The question here is at which biaxial strain in the (10-10) plane the in-plane stress of Zn3HgS4 (P3m1) reaches -2.336 GPa, within 0.200 GPa. I answered it with MACE-MPA-0 calculations in MACE. Runs are possible only at the following settings: -2, -1, +1 and +2 %.

The first calculation is at +1 %. The result is 1.059 GPa. So far the result is too high. Since more stretching needs more tensile stress, the next setting should be -2 %. The run with -2 % gives -2.224 GPa. The target of -2.336 GPa is met within the tolerance. The search took two runs.